This search finds the share of V replaced by Mo that gives V3Pd (Pm-3n) a lattice parameter a of 4.7489 Å, within 0.0020 Å. Each run is a PBEsol calculation in the unnamed code. Calculations are available only at 0, 4.17, 8.33 and 16.67 %.

Run one, at 4.17 %: 4.7593 Å. Above the target, and with one run the way to go is unclear. The run at 0 % gives 4.7502 Å. That result meets the target of 4.7489 Å within the tolerance. The search stops after two runs.